## Which of the films with (010) faces has the desired electron affinity?

Which of the 11 films with (010) faces has an electron affinity within 0.10 eV of 4.29 eV? I calculated the candidates in turn with PBEsol, using Quantum ESPRESSO. From earlier calculations, the band gap is already available for all candidates:

```
candidate	crystal structure	film	band gap (eV)
GeSnO4(010)	Cmmm	13.1 Å	0.97
Sc2GeTe2Se2(010)	Imm2	5.7 Å	0.73
Al2In2AsN3(010)	Cm	8.8 Å	0.57
ZrHfO4(010)	Pc	10.5 Å	3.97
K2SCl2O5(010)	–	11 Å, S at the surface	3.46
Pb4Te2SeS(010)	C2/m	11.0 Å	0.17
Al6SbAsP4(010)	Cm	11.9 Å	0.56
SrCa3O4(010)	C2/m	8.6 Å	1.97
Y2Sc2InN5(010)	Immm	7.0 Å	0.66
Rb2S(010)	Pnma	7.6 Å	1.43
ZrTiO4(010)	P2_1/m	5.4 Å	3.47
```

Earlier results for films with (010) faces show that those with a larger band gap mostly have a smaller electron affinity, and this is used to guide the choice of candidates.

1. The first candidate is Al2In2AsN3(010), with a calculated electron affinity of 4.45 eV.
2. The value is too high. Moving to a larger band gap, the next candidate was Sc2GeTe2Se2(010), with 0.73 eV, and it gave 4.28 eV.

This crystal is therefore the one that was sought.